## Control of the minimum direct gap of Si3SnO8 (C2/m) by way of the strain along [010] under uniaxial stress

This search looks for the strain along [010] under uniaxial stress at which the minimum direct gap of Si3SnO8 (C2/m) equals 2.63 eV, with a tolerance of 0.02 eV. The calculations are done with LDA in CP2K 2026.2. The crystal structures were relaxed beforehand with PBE. The accessible settings are limited to -2, -1, 0, +1 and +2 %.

The search begins at 0 %, which gives 2.83 eV.
The result lies above the target. To learn which way to move, a second run is made at -1 %. It gives 2.94 eV.
A linear estimate from the last two results puts the target near +1.8 %. The closest setting available, +2 %, gives 2.62 eV.
This meets the tolerance. The search is complete.